# Locating the biaxial strain in the (0001) plane at which Ti2TaW3 (P3m1) attains a given density

At which biaxial strain in the (0001) plane does the density of Ti2TaW3 (P3m1) come to 13.69 g/cm³, within 0.02 g/cm³? This was determined from EAM calculations performed in LAMMPS 22 Jul 2025. Runs are available at -0.8, 0, +0.8 and +1.6 % and at no other settings.

The search started at 0 %, where the value obtained was 13.54 g/cm³.

The value obtained so far was too low. Since stretching a crystal usually lowers its density, the next run used -0.8 %, which gave 13.69 g/cm³.

With this value inside the tolerance, the search was concluded.